Calculations with HSE06@PBE in GPAW are used to find which of 10 crystals that contain germanium has a minimum direct gap of 2.3 eV to within 0.2 eV, treating one candidate at a time. The crystal structures had been relaxed with r2SCAN beforehand.

The candidates are listed below together with their mean atomic mass, which is known in advance.

| candidate | mean atomic mass (u) |
|---|---|
| Si2Ge (Imm2) | 43 |
| HfGeSO2 (P4/mmm) | 63 |
| SiGeO4 (Fmmm) | 27 |
| KSrGeO3F (P-6m2) | 38 |
| Rb2GeF6 (Fm-3m) | 40 |
| HfSi3Ge2N8 (Pm) | 37 |
| Ca3GeSe4 (Pmmm) | 64 |
| GeSnN2 (Ima2) | 55 |
| HfSi2GeO8 (P3) | 36 |
| Ge3N4 (P31c) | 39 |

In earlier results for crystals that contain germanium, the mean atomic masses and minimum direct gaps mostly move in opposite directions: a higher mean atomic mass goes with a smaller minimum direct gap. The search draws on this. The first candidate is SiGeO4, with a calculated minimum direct gap of 6.1 eV. Because the result lies above the target, the choice falls on a crystal with a higher mean atomic mass, namely Rb2GeF6 (40 u). The calculated value is 8.7 eV. With Rb2GeF6, the search moved away from the target rather than toward it, in contradiction to the rule of thumb. Evidently more than the mean atomic mass is involved. The search is carried on from here. To bring the result down, a candidate with a higher mean atomic mass is needed. The next calculation is for HfGeSO2, with a mean atomic mass of 63 u, and gives 1.8 eV. The result lies below the target. Moving to a lower mean atomic mass, the next candidate is GeSnN2 (55 u), which gives 2.2 eV. This crystal is therefore the one sought, and the search ends here.